Selecting from crystals with the rock-salt structure a crystal with a wanted lattice parameter a

Exercise: which of 11 crystals with the rock-salt structure has a lattice parameter a of 6.0980 Å, within 0.0500 Å? The lattice parameter a is calculated with BLYP+D3(BJ) in VASP, one candidate at a time. The table below lists the mean atomic mass of each candidate, known in advance.

\begin{tabular}{lr}
\hline
candidate & mean atomic mass (u) \\
\hline
WGe & 128 \\
LaSb & 130 \\
MnS & 43 \\
CdO & 64 \\
ZrS & 62 \\
HgTe & 164 \\
VH & 26 \\
CdS & 72 \\
KF & 29 \\
InAs & 95 \\
YSb & 105 \\
\hline
\end{tabular}

Guide: in earlier results for crystals with the rock-salt structure, the lattice parameter a is mostly larger where the mean atomic mass is higher.

First, CdS. Its lattice parameter a comes out as 5.4573 Å. The result is below the target, so we move to a higher mean atomic mass and take InAs, at 95 u. Result: 5.7104 Å. The last two results, on a straight line, meet the target at a mean atomic mass of about 130 u. Nearest among those left: LaSb, 130 u, giving 6.4703 Å. A straight line through the last two results puts the target at a mean atomic mass of about 113 u. Of the crystals left, YSb comes nearest (105 u), and it gives 6.1232 Å. The search ends here: this crystal is the one sought, after four runs.